The aim here is to find the share of Ga replaced by In at which Ga3AsP2 (Cmc2_1) has a mean nearest-neighbour distance of 2.48 Å, within 0.01 Å. The mean nearest-neighbour distance was calculated with PET-OMAD-S in UPET. Runs could be performed only at 0, 16.7, 66.7, 83.3 and 100 %.

The search begins at 66.7 %, with a result of 2.44 Å. The result is too low, but with only one point the direction of change is unknown. A second run at 16.7 % gives 2.38 Å. The last step took the value further from the target. Going the other way, to 83.3 %, gives 2.48 Å. The result falls within the tolerance, which completes the search after three runs.